We look for the share of Ge replaced by Sn at which SiGe3O8 (P2/m) has a band gap of 2.34 eV, within 0.04 eV, using r2SCAN in the unnamed code. Only the settings 0, 33.3, 66.7 and 100 % are available for runs.

The first run, at 0 %, gives 3.17 eV. Starting from an extreme setting gave a value that is too high. That leaves settings on one side only, and the next run, with 66.7 %, gives 2.34 eV. This result is close enough to 2.34 eV, so we stop here.